**Looking through films that contain chlorine for a given electron affinity**

We want a crystal with an electron affinity of 2.931 eV, give or take 0.100 eV, from a set of 16 films that contain chlorine. Each candidate gets its own PBEsol calculation in GPAW. All structures had been relaxed with PBE before these calculations. We have the band gap for all candidates from earlier calculations. They are listed here.

| candidate | crystal structure | film | band gap (eV) |
|---|---|---|---|
| Li4BrCl3(10-10) | – | 14 Å, Br at the surface | 4.721 |
| Cd2P3Cl(001) | C2/c | 11.3 Å | 0.190 |
| LiCl(10-10) | – | 14 Å, Cl at the surface | 5.665 |
| Cs2PbCl6(110) | Fm-3m | 7.7 Å | 1.619 |
| CsClO3(100) | Pmn2_1 | 9.8 Å | 5.160 |
| Li4Cl3F(10-10) | – | 14 Å, F at the surface | 5.700 |
| Tl2Ag2AsCl(100) | Pmn2_1 | 6.9 Å | 0.829 |
| CsRbICl(11-20) | R3m | 10.2 Å | 3.534 |
| LiAg3Cl4(100) | C2/m | 6.4 Å | 1.944 |
| TlCl(001) | rock salt | 16.3 Å | 2.532 |
| Li4ICl3(10-10) | – | 14 Å, I at the surface | 3.383 |
| CuCl(10-10) | wurtzite | 6.6 Å | 1.019 |
| BaCl2(110) | fluorite | 15.5 Å | 4.755 |
| CsRbPtCl6(110) | F-43m | 14.7 Å | 1.798 |
| Li2BrCl(110) | P4/mmm | 21.4 Å | 5.329 |
| KCl(110) | CsCl type | 16.3 Å | 4.226 |

In earlier results for films that contain chlorine, the electron affinity was mostly smaller where the band gap was larger. This helps decide which candidate to try.

We start with CsRbPtCl6(110) and get 4.987 eV.

The result is too high. We move to Li4BrCl3(10-10), whose band gap is larger at 4.721 eV, and get 2.108 eV.

By a linear estimate, the target needs a band gap of about 3.885 eV. Among the remaining crystals, KCl(110) is closest at 4.226 eV. Its result is 1.359 eV.

Against the rule of thumb, KCl(110) ends up further from the target. The band gap is not the only thing that matters here. Since the result is too low, we turn to TlCl(001), which has a smaller band gap (2.532 eV). It gives 2.965 eV.

Found it after four runs. The search ends.